Tuning the in-plane stress of InCu7O4 (C2/m) by biaxial strain in the (001) plane

The aim is the biaxial strain in the (001) plane that brings the in-plane stress of InCu7O4 (C2/m) to -0.219 GPa within 0.040 GPa. The calculations use PBE in VASP. Calculations are available only at -1, -0.5, +0.5 and +1 %.

The first run, at -1 %, gives -0.404 GPa. It is known that more stretching needs more tensile stress. As the result was too low, the search moved to -0.5 % and obtained -0.194 GPa.

The run at -0.5 % gives -0.194 GPa, which meets the target of -0.219 GPa. The search took two runs. An interpolation between the runs puts the setting for exactly -0.219 GPa at about -0.560 %.